Question: which strain along [11-20] under uniaxial stress gives TaNb2N3 (P-6m2) a transverse strain of 0.271 %, within 0.050 %? It is answered by runs with MACE-MPA-0 in MACE. Only the following settings are available: -2, -1, +1 and +2 %.

Starting at +2 %, the result is -0.541 %.

Next step: +1 %, chosen because the value is too low and a crystal that is stretched in one direction usually shrinks across it. This run gives -0.272 %.

A straight line through the last two runs reaches the target at about -1.0 %. The nearest available setting is -1 %, which gives 0.276 %.

Here the result meets the target of 0.271 % within the tolerance, and the search is finished.